Which of 14 crystals that contain tungsten has a mean nearest-neighbour distance of 2.5800 Å, within 0.0300 Å? Mean nearest-neighbour distance is calculated for one candidate at a time with TM in VASP 6.6.1. Known values of mean atomic mass for all candidates:

| candidate | structure | mean atomic mass (u) |
|---|---|---|
| W2Mo3N5 | P-6m2 | 73 |
| V2W | I4/mmm | 95 |
| Cr3W2N5 | P-6m2 | 59 |
| SrMnWO6 | P312 | 47 |
| WO2 | rutile | 72 |
| WSi2 | Fddd | 80 |
| LuWO4 | Cmmm | 70 |
| ScWO4 | Cmmm | 49 |
| W2C | P-31m | 127 |
| PtIrWMo | Pmmm | 167 |
| LaWO4 | Cmmm | 64 |
| Ta3WSi2 | Fmm2 | 130 |
| Ta2WMoC4 | Pmm2 | 86 |
| Zr3WSi2 | Fmm2 | 86 |

For crystals that contain tungsten, earlier results indicate that the mean nearest-neighbour distance is mostly larger where the mean atomic mass is higher. Candidates are selected accordingly. First calculated: LaWO4, with a mean nearest-neighbour distance of 2.0339 Å. Below target. A candidate with a higher mean atomic mass is taken: W2C, mean atomic mass = 127 u, giving 2.0966 Å. Since the value is below the target, PtIrWMo is chosen for its higher mean atomic mass (167 u). Result: 2.7258 Å. The result exceeds the target. The next choice, Ta3WSi2, has a lower mean atomic mass of 130 u and gives 2.5705 Å. This crystal is the one that was looked for.